Among 10 crystals of four elements, one with a volume per atom of 13.1 Å³ ± 0.5 Å³ is to be found. PET-OMat-S calculations in UPET are made for one candidate at a time. The mean atomic mass is already known for each candidate and is listed below.

```
candidate   structure  mean atomic mass (u)
TiAl2CoCu2       Amm2                 47.98
AlIn3Sb3As         Pm                101.46
TaBi2SbO10       P4mm                 62.90
ZrHf3C2N2        C2/m                 84.84
Al3InAs2P2       Pmm2                 50.94
Al6GaBN8        F-43m                 22.16
NbW2Si3Ge3       I4mm                 84.75
MnTlCuN2        P-4m2                 70.18
ScTi2BiO6      P4/mmm                 44.57
Al4NiCuW2      P4/mmm                 74.73
```

For crystals of four elements, earlier results indicate that the volume per atom is mostly larger when the mean atomic mass is higher. This trend was applied when selecting candidates.

The first candidate is Al3InAs2P2, for which 23.4 Å³ is obtained. The value lies above the target, and a candidate with a lower mean atomic mass is taken: Al6GaBN8 (22.16 u), which gives 10.2 Å³. The result is below the target. ScTi2BiO6, whose mean atomic mass is higher (44.57 u), is calculated next, and 11.9 Å³ is obtained. Too low a value is found, so the search moves to a higher mean atomic mass. For TiAl2CoCu2, with 47.98 u, 13.2 Å³ is obtained. Since the result lies within the tolerance of the target, the search among the crystals is ended here, after four runs.